Strain along the line at right angles to a shortest lattice vector under uniaxial stress as a control on the band gap of WMoSe4 (single layer)

We ask at which strain along the line at right angles to a shortest lattice vector under uniaxial stress the band gap of WMoSe4 (single layer) reaches 1.470 eV, within 0.010 eV, and answer with GFN1-xTB calculations in tblite. We treat the settings as a discrete list: 0, +1.2, +2.4 and +3.6 %. A run at any value outside this list is not possible.

A first calculation at +3.6 % gives 1.446 eV. Our first choice is the setting at one end of the range, and the result is too low. Only one side is left to search. We continue with +2.4 %, which gives 1.511 eV. The search ends without a match. Between the neighbouring settings +2.4 % and +3.6 % the result crosses 1.470 eV, yet both miss the tolerance. +3.6 % gives the nearest value, 1.446 eV, and the crossing lies at about +3.2 % by linear interpolation.